We calculate the ionisation energy of Ge (diamond) with PBE+D3(BJ) in VASP at several values of the thickness of a hydrogen-capped film with (001) faces until it equals 4.719 eV within 0.020 eV. Structures: relaxed with PBEsol before these calculations. Runs can be made at 5.7, 7.1, 8.5 and 9.9 Å only.

The run at 5.7 Å comes out at 5.111 eV. With the extreme setting the value is too high, which leaves settings on one side only. 8.5 Å comes next and gives 4.809 eV.

Still short of the target, so the next run goes further, to 9.9 Å, and gives 4.715 eV. This lies within the tolerance. Done after three runs.